This section shows how the biaxial strain in the (001) plane needed for a mean nearest-neighbour distance of 2.46 Å in NiCu3Pt2 (Cm) can be found by calculation. We accept a deviation of 0.01 Å and use EAM in LAMMPS. It should be kept in mind that runs are possible at -3, -2, -1 and 0 % and at no other settings.

A first calculation is made at -2 %. The result is 2.49 Å.

The current value is too high. From physics we expect the following: stretching a crystal usually moves its atoms apart. Following this, we continue with -3 % and obtain 2.46 Å. This lies within the tolerance, and we stop the search at this point.